Sought here is a crystal among 11 crystals of space group Cm with a formation energy of -1.51 eV/atom, within 0.09 eV/atom. Values come from PBEsol in VASP, one candidate at a time.

From earlier calculations, each candidate has a known mean nearest-neighbour distance:

```
candidate     mean nearest-neighbour distance (Å)
Al2In6SbAsP6                                2.463
Al5Ni2Cu2Ir                                 2.444
GaIn4BAs3P3                                 2.325
Y2Sc2Al3N7                                  2.032
Ta3CN2                                      2.084
AlIn6As5N2                                  2.348
HfCrCN                                      2.127
Al3Sb2As                                    2.549
HfV3O8                                      1.839
ZnCdHg4Se6                                  2.564
Nb3SbO10                                    1.905
```

Guiding the choice is a trend from earlier results for crystals of space group Cm: those with a larger mean nearest-neighbour distance mostly have a higher formation energy.

For Ta3CN2, the first candidate, the formation energy is -1.02 eV/atom. With the value too high, Nb3SbO10 is tried next for its smaller mean nearest-neighbour distance of 1.905 Å. Result: -2.35 eV/atom. Linear estimate: a mean nearest-neighbour distance near 2.018 Å. The closest remaining candidate is Y2Sc2Al3N7 at 2.032 Å, which yields -1.52 eV/atom. This crystal is the one sought, matching -1.51 eV/atom. The search ends after three runs.